Calculations with VASP 6.6.1, using r2SCAN+rVV10, are employed to determine the share of Sn replaced by Si at which the mean nearest-neighbour distance of Ge11Sn5 (Pm) equals 2.411 Å to within 0.006 Å. Calculations are, however, available only at 0, 40, 60, 80 and 100 %, so the answer must be drawn from these settings alone.

We begin at 40 %, which gives 2.467 Å.

The result lies above the target, but one run cannot indicate the direction to move. A second run at 80 % gives 2.415 Å.

The target of 2.411 Å is thereby met to within the tolerance, and the search stops here.